The maximum zone-centre phonon frequency without LO shift as a selection criterion for crystals with the rock-salt structure

Which of 10 crystals with the rock-salt structure has a maximum zone-centre phonon frequency without LO shift of 99 cm⁻¹, within 10 cm⁻¹? The maximum zone-centre phonon frequency without LO shift is calculated for one candidate at a time with revPBE in Quantum ESPRESSO 7.5. The mean nearest-neighbour distance of each candidate is known from earlier calculations and is listed in the table below.

| candidate | mean nearest-neighbour distance (Å) |
|---|---|
| LaBi | 3.35 |
| HfC | 2.33 |
| SrTe | 3.39 |
| YBi | 3.19 |
| SrSe | 3.18 |
| SrS | 3.06 |
| ScN | 2.27 |
| LuTe | 3.03 |
| ZrN | 2.30 |
| HfB | 2.43 |

The choice of candidates is guided by a trend seen in earlier results for crystals with the rock-salt structure: where the mean nearest-neighbour distance is larger, the maximum zone-centre phonon frequency without LO shift is mostly lower.

We start with HfB. Its maximum zone-centre phonon frequency without LO shift comes out as 446 cm⁻¹. The result lies above the target, which points to a larger mean nearest-neighbour distance. The next candidate is SrTe, with 3.39 Å, and it gives 104 cm⁻¹. That is within the tolerance, so this is the crystal the search was meant to find.